Searching crystals that contain magnesium for a chosen transverse speed of sound

Here we look for a crystal with a transverse speed of sound of 2.8 km/s, within 0.1 km/s, among 12 crystals that contain magnesium. One candidate at a time is calculated with CHGNet 0.3.0 using the chgnet package.

The table below collects the mean nearest-neighbour distance for all candidates, known from earlier calculations.

| candidate | structure | mean nearest-neighbour distance (Å) |
|---|---|---|
| MgZr3 | Cu3Au type | 3.1717 |
| NaMgVO4 | Cmcm | 1.8537 |
| MgTiO3 | Imma | 1.9796 |
| Mg2Cd3S5 | I-4m2 | 2.5129 |
| Mg2Sn | antifluorite | 2.9502 |
| MgMnSO | Cm | 2.2693 |
| MgZnCd2O4 | R3m | 2.0516 |
| MgCoF4 | Cmmm | 2.0221 |
| Mg5CoO6 | P3m1 | 1.9985 |
| Mg2Pd | antifluorite | 2.7484 |
| MgCo2O3 | P3m1 | 1.9946 |
| MgS | wurtzite | 2.4671 |

Since earlier results for crystals that contain magnesium show that a larger mean nearest-neighbour distance mostly comes with a lower transverse speed of sound, the mean nearest-neighbour distance gives us a hint about where to look.

As a first try, MgZr3 gives 1.2 km/s. This is too low, so a crystal with a smaller mean nearest-neighbour distance is taken next: Mg2Cd3S5, with 2.5129 Å. It gives 1.8 km/s. Because the result is too low, we choose MgZnCd2O4, whose mean nearest-neighbour distance of 2.0516 Å is smaller. Its result is 2.1 km/s. That falls short, so the next candidate is NaMgVO4, with a smaller mean nearest-neighbour distance of 1.8537 Å. Its result is 3.3 km/s. A straight line through the last two results puts the target at a mean nearest-neighbour distance of about 1.9362 Å. Among the crystals left, MgTiO3 comes nearest (1.9796 Å), and it gives 4.8 km/s. The result for MgTiO3 moved away from the target, against the rule of thumb. So mean nearest-neighbour distance is not all that counts, and the search continues. Because the result is too high, we choose MgCoF4, whose mean nearest-neighbour distance of 2.0221 Å is larger. Its result is 2.7 km/s. This is the crystal we were looking for, so the search is finished.